The in-plane stress of ZrHfC2 (R-3m) as a function of biaxial strain in the (0001) plane

My aim in this section is to find the biaxial strain in the (0001) plane at which ZrHfC2 (R-3m) attains an in-plane stress of 4.994 GPa, to within 1.000 GPa. The calculations were done with PBEsol, using the unnamed code. The available data are limited to the settings -2, -1, +1 and +2 %.

The first run, at +2 %, gives 9.603 GPa.

It is known that more stretching needs more tensile stress. With the current value too high, this points me towards +1 %, where the result is 4.997 GPa. This meets the target of 4.994 GPa within the tolerance, which concludes the search.